Which of 13 crystals of space group Cmmm has a formation energy of −2.4434 eV/atom, within 0.1000 eV/atom? The formation energy is calculated with r2SCAN in GPAW, one candidate at a time.

For guidance, here is the known mean atomic mass of each candidate:

| candidate | mean atomic mass (u) |
|---|---|
| AuPd3 | 129 |
| ZrHfNi8As4 | 74 |
| ZrSiGe2O8 | 33 |
| NbRe3 | 163 |
| HfSn2Pb3S9 | 88 |
| ZrHf2GeO8 | 54 |
| CoNiRu2Si4 | 54 |
| TaAlO4 | 45 |
| AlGaCu10Hg4 | 96 |
| Ba4SnPbO8 | 72 |
| ZrTi3N4 | 36 |
| VSnO4 | 39 |
| AgRe | 147 |

For crystals of space group Cmmm, mean atomic mass and formation energy mostly rise together in earlier results. A higher mean atomic mass thus points to a higher formation energy. This rule is limited to crystals of space group Cmmm.

CoNiRu2Si4 is calculated first and gives −0.3318 eV/atom.

Too high. Next comes ZrSiGe2O8, whose mean atomic mass is lower at 33 u. Its result is −2.4292 eV/atom.

Its result meets the target of −2.4434 eV/atom. This crystal is the answer.